# Search over biaxial strain in the (010) plane for the volume per atom of PtMo (Pmma)

Goal: find the biaxial strain in the (010) plane at which PtMo (Pmma) has a volume per atom of 14.954 Å³, within 0.020 Å³. We use r2SCAN calculations in the unnamed plane-wave code. Values are available at -2.4, -1.6, -0.8 and 0 %. Other settings have no entries.

Run 1 is at -2.4 %. The result is 14.689 Å³.

Because stretching a crystal usually gives it more volume, a value that is too low calls for a move to -0.8 %. The run with -0.8 % gives 14.960 Å³. This is within the tolerance. The search ends here.